Adjusting pressure to obtain a given minimum direct gap for Sr2Cl2O (Cmmm)

I want to find the pressure at which Sr2Cl2O (Cmmm) has a minimum direct gap of 4.205 eV, within 0.006 eV. For this, I run r2SCAN calculations in VASP. I can run the calculations only at the following settings: 0, 1.5, 3 and 6 GPa.

Run 1 is at 0 GPa. It gives 4.229 eV. I began at the extreme setting of the range. That result was above the target, which leaves only the settings on one side. With 1.5 GPa I get 4.206 eV. With this the target is met, and I close the search after two runs.